### Finding the share of Zn replaced by Mg that gives ZnO (rock salt) a chosen lattice parameter a

Calculations with MACE-MPA-0+D3(BJ), run in MACE, can tell us at which share of Zn replaced by Mg the lattice parameter a of ZnO (rock salt) comes to 4.284 Å, within a tolerance of 0.005 Å. Only the following settings can be computed: 0, 25, 50, 75 and 100 %.

The first run, at 50 %, gives 4.262 Å. That is too low, and a single run does not show which way to move, so a second run is made at 100 %. It gives 4.210 Å. A straight line through the last two runs reaches the target at about 29 %. The nearest available setting is 25 %, which gives 4.285 Å. The value now falls within the accepted range around the target, so the search is complete after three runs.